Candidates from a set of 14 crystals of space group Pmmm that contain platinum are calculated one at a time with WC in FLEUR MaX-R8.1, until one shows a net spin moment per atom of 0.850 μB within 0.040 μB. A relaxation with PBEsol provides the crystal structures used here.

We collect the density of states near the Fermi level of the candidates, taken from earlier calculations, in the following table.

| candidate | DOS within 0.2 eV of the Fermi level (states/eV per atom) |
|---|---|
| CoNiPtRu | 1.6 |
| FeNiPdPt | 0.9 |
| AlCoNiPt | 1.0 |
| Mn2Ni5Pt | 1.1 |
| Co2PdPt | 1.1 |
| Fe3Ni4Pt | 0.9 |
| MnFeCoPt | 1.5 |
| Fe2NiPt | 0.6 |
| Fe3Co3Pt2 | 1.1 |
| Fe2PdPt | 0.6 |
| Fe2Ni4PdPt | 0.8 |
| CoNiCuPt | 1.3 |
| FeNi2Pt | 1.1 |
| FeCoPtRh | 1.2 |

We rely on earlier results for crystals of space group Pmmm that contain platinum, in which a higher density of states near the Fermi level mostly accompanies a smaller net spin moment per atom, to select among the candidates.

For FeCoPtRh, the first candidate, we obtain a net spin moment per atom of 1.293 μB. The value exceeds the target, and we choose MnFeCoPt, whose density of states near the Fermi level is higher at 1.5 states/eV per atom. It gives 1.018 μB. Being above the target, this points to a crystal with a higher density of states near the Fermi level, and CoNiPtRu, at 1.6 states/eV per atom, yields 0.608 μB. Search terminated without result. From the results so far and the search rule, the sought crystal should have a density of states near the Fermi level between 1.5 states/eV per atom and 1.6 states/eV per atom. None of the untried candidates falls in this interval. Closest value obtained: 1.018 μB, for MnFeCoPt.